For HfPtS4 (P2/m), we look for the strain along [100] under uniaxial stress that gives a volume per atom of 20.052 Å³ within 0.030 Å³. Each run is a calculation with PBE+D3(BJ) in VASP. Runs are available at -2, -1, 0, +1 and +2 % and at no other settings.

Starting at 0 %, the value comes out as 19.741 Å³. The value obtained so far is too low. Since stretching a crystal usually gives it more volume, the next run uses +2 %, which gives 20.052 Å³. The result falls within the tolerance, and the search stops after two runs.